We are looking for a crystal with a bulk modulus of 186 GPa, give or take 5 GPa, among 12 crystals that contain titanium. Each candidate is calculated in turn with PET-OMat-S, using UPET 0.3.1. The table below gives the mean nearest-neighbour distance of every candidate, taken from earlier calculations.

```
candidate          mean nearest-neighbour distance (Å)
Ti6BC3 (Amm2)                                    2.165
Ti2CoW (P4/mmm)                                  2.651
Ti2MnPbO6 (R3)                                   1.974
MgTiHg6 (P-6m2)                                  3.021
Ti3MoN2 (Imm2)                                   2.034
ZrTi2CoSi4 (Pm)                                  2.431
HfTi3Al2C2 (P3m1)                                2.332
TiAl2Cu (Imm2)                                   2.667
Ti5Co (R-3m)                                     2.545
Ti3TaO8 (Cmmm)                                   1.988
Ti3VAl6Ni2 (P2/m)                                2.567
LaTiPb4 (P6/mmm)                                 3.217
```

The choice is steered by earlier results for crystals that contain titanium, in which mean nearest-neighbour distance and bulk modulus mostly move in opposite directions, a larger mean nearest-neighbour distance going with a lower bulk modulus.

1. Starting with Ti3VAl6Ni2: 128 GPa.
2. Since that is too low, Ti6BC3 is run next for its smaller mean nearest-neighbour distance (2.165 Å). It gives 189 GPa.

This crystal meets the target of 186 GPa, so no further candidates need checking.